Searching crystals that contain hafnium for a wanted band gap

The search covers 15 crystals that contain hafnium. Target: a band gap of 3.5 eV, within 0.2 eV. Each run is one PBEsol calculation in ABINIT for one candidate. The structures used here come from an earlier relaxation with PBE.

Each candidate has a known mean atomic mass, as follows:

```
candidate           mean atomic mass (u)
HfTiO4 (P-4m2)                        48
HfTiPb2O6 (Amm2)                      74
BaSrHf2O6 (P4/mmm)                    68
HfPbSO2 (P4/mmm)                      90
HfO2 (Pca2_1)                         70
HfIn2GeO7 (Cm)                        54
Hf2TiC3 (P-3m1)                       73
Zr2HfNi3Sn3 (Imm2)                    99
HfSiSnO6 (P2)                         47
HfPbSbN (P3m1)                       130
HfTiC2 (P4/mmm)                       63
ZrHfO4 (Pmmn)                         56
Hf3N2 (R3m)                          113
HfCo (CsCl type)                     119
Ba2HfTaO6 (P4/mmm)                    73
```

Earlier results for crystals that contain hafnium show that a higher mean atomic mass mostly goes with a smaller band gap. This guides the choice. For HfTiC2, the first candidate, the band gap is 0.0 eV. The result is below the target. Next: a crystal with a lower mean atomic mass, namely HfSiSnO6 (47 u). Result: 3.4 eV. This crystal meets the target of 3.5 eV. The search ends after two runs.